The aim is to find, among 10 crystals that contain molybdenum, one with a density of states near the Fermi level of 0.209 states/eV per atom (tolerance 0.020 states/eV per atom). Each candidate is calculated in turn with SCAN+rVV10 in VASP.

The mean atomic mass of each candidate is already known:

```
candidate  structure  mean atomic mass (u)
TaW5Mo2       I4/mmm                161.51
TiMo            Cmmm                 71.91
Ga6Mo          Fm-3m                 73.47
MoO2        P4_2/mnm                 42.65
NbMoSi4       P4/mmm                 50.20
WMoSi4        P4/mmm                 65.36
Mo4C3           Cmmm                 59.98
Zr2Mo2C3N       R-3m                 53.05
TiMoSi4       P4/mmm                 42.69
Zn6Mo          Fm-3m                 69.75
```

Among crystals that contain molybdenum, a higher mean atomic mass has mostly gone with a higher density of states near the Fermi level in earlier results, so the search uses that. Starting with TiMo, the density of states near the Fermi level comes out as 1.107 states/eV per atom. The result is too high. MoO2, whose mean atomic mass is 42.65 u and so lower, gives 0.196 states/eV per atom. That is close enough to 0.209 states/eV per atom to be within the tolerance, so this crystal is the one sought.